The target is a volume per atom of 23.33 Å³ for TaWTeSe3 (P3m1), with a tolerance of 0.08 Å³. The biaxial strain in the (0001) plane is varied, and each setting is calculated with rev-vdW-DF2 in VASP 6.6.1. Only the values -2.4, -1.2, 0, +1.2 and +2.4 % can be sampled in the calculations.

The first run, at +1.2 %, gives 22.86 Å³.

The last value was too low. It is known that stretching a crystal usually gives it more volume. This points to +2.4 % as the next setting. The run gave 23.28 Å³. This result lies close enough to the target of 23.33 Å³. The search stops after two runs.